Biaxial strain in the (001) plane required for a given volume per atom in SiGeN2O (Cm)

For SiGeN2O (Cm), the biaxial strain in the (001) plane is varied until the volume per atom comes to 13.01 Å³ within 0.03 Å³. Method: CHGNet 0.3.0+D3(BJ), program: the chgnet package. The available settings are limited to -1, 0, +1 and +2 %.

Run 1, at 0 %: 12.57 Å³. The value so far is too low. Since stretching a crystal usually gives it more volume, the next setting was taken on the side this indicates: +1 %, which gave 12.79 Å³.

By a straight line through the two latest results, the target lies at about +2.0 %. The run at +2 %, nearest to it, gives 12.99 Å³. The result lies within the tolerance of the target, so the search was ended after three runs.